# The density of crystals of four elements and a search for a target value

Here we search 11 crystals of four elements for a density of 3.35 g/cm³. The tolerance is 0.10 g/cm³. We calculate one candidate after the other with PET-OMAD-S in UPET 0.3.1. The mean atomic mass is already known for every candidate. Here it is:

```
candidate   structure  mean atomic mass (u)
Li2PbBiP         P4mm                  92.2
Sc3Al2BN6          Cm                  23.6
Sc4Al3GaN8         Pm                  27.7
YSc2In3N6        Imm2                  50.6
CaMg2C3N6        C2/m                  17.4
LiLaCdSb2        Pmmm                 100.4
ZrVWC2            R3m                  70.0
AlGa3AsP3         R3m                  50.5
SrGaSiH          P3m1                  46.6
Mg4Te2SeS        Pmm2                  57.9
Zn3Be3Se5S       P3m1                  54.2
```

We can lean on earlier results for crystals of four elements. In those, crystals with a higher mean atomic mass mostly had a higher density. The choice follows this trend.

We begin with AlGa3AsP3 and get 4.03 g/cm³. That is too high. So next we pick a crystal with a lower mean atomic mass: SrGaSiH, at 46.6 u. It gives 4.29 g/cm³. The rule of thumb fails for SrGaSiH. Its result is further from the target. Other things matter besides the mean atomic mass. We go on. We are above the target. So we look for a lower mean atomic mass. Sc3Al2BN6, at 23.6 u, gives 3.29 g/cm³. The search is over after three runs: this crystal is the one we were looking for.